For ZrN (rock salt), the biaxial strain in the (001) plane is varied until the density comes to 6.8 g/cm³ within 0.1 g/cm³. Runs use MACE with MACE-MPA-0. Only the settings -3, -1.5, 0, +1.5 and +3 % are available for runs.

A first run at +1.5 % yields 7.0 g/cm³. With the value too high, the search moves toward +3 % because stretching a crystal usually lowers its density. That run gives 6.8 g/cm³. The tolerance is met, which completes the search after two runs.